At which pressure does the basal-plane phonon-limited resistivity at 300 K of Re (hcp) reach 14.69 μΩ cm, within 0.10 μΩ cm? I answer this with r2SCAN calculations in the unnamed plane-wave code. My calculations cover 2.5, 5, 7.5 and 10 GPa and nothing else.

Starting at 7.5 GPa, I get 15.04 μΩ cm. Too high so far. Since a single run does not fix the direction, I run at 2.5 GPa as well and get 16.80 μΩ cm. The direction was wrong. At 10 GPa, on the other side, I get 14.43 μΩ cm. I could not find a setting within the tolerance. 7.5 GPa and 10 GPa are adjacent settings whose results bracket 14.69 μΩ cm, yet both miss it. 10 GPa comes closest, at 14.43 μΩ cm. Interpolating linearly between them puts the target at about 8.9 GPa.